The task: among 9 crystals that contain magnesium, find one with a shear modulus of 22.47 GPa, within 1.00 GPa. Each candidate is calculated in turn with PBEsol+D3 in SIESTA.

We start from earlier calculations. They give the following volume per atom for the candidates.

| candidate | volume per atom (Å³) |
|---|---|
| MgGa2GeN4 (Pmm2) | 11.7 |
| Mg2TeSe (Pmn2_1) | 29.2 |
| MgHgTeSe (Pmm2) | 30.3 |
| MgZnSe2 (R3m) | 24.1 |
| MgSn3O4 (Amm2) | 16.9 |
| Mg4TeS3 (P3m1) | 24.8 |
| MgGaInSe4 (R3m) | 25.2 |
| MgI2 (CdI2 type) | 33.2 |
| MgO (zinc blende) | 12.1 |

The choice is guided by earlier results. In crystals that contain magnesium, a larger volume per atom mostly comes with a lower shear modulus.

First up: Mg4TeS3, with a shear modulus of 14.35 GPa. The value is below the target. Next is MgZnSe2, with a smaller volume per atom of 24.1 Å³. It gives 17.95 GPa. Too low. We move to a smaller volume per atom and pick MgSn3O4 (16.9 Å³). The result is 22.66 GPa. That is close enough to 22.47 GPa. The search ends after three runs.